Search over thickness of a film with (110) faces for a target minimum direct gap of BaTe (rock salt)

The question addressed is at which thickness of a film with (110) faces the minimum direct gap of BaTe (rock salt) reaches 1.995 eV, within 0.050 eV. This is answered by PBE calculations in SIESTA. The choice of setting is confined to 4.9, 9.8, 14.7 and 19.7 Å, as runs cannot be performed anywhere else.

A first run was made at 9.8 Å, giving 2.327 eV.

This value is too high, and from a single run the direction of the correction cannot be told, so a second run was made at 4.9 Å. It gave 3.027 eV.

Since the last step moved away from the target, a run on the other side, at 14.7 Å, was made and gave 2.000 eV.

The result lies within the tolerance of the target, and no further runs are made. In total, three runs were required.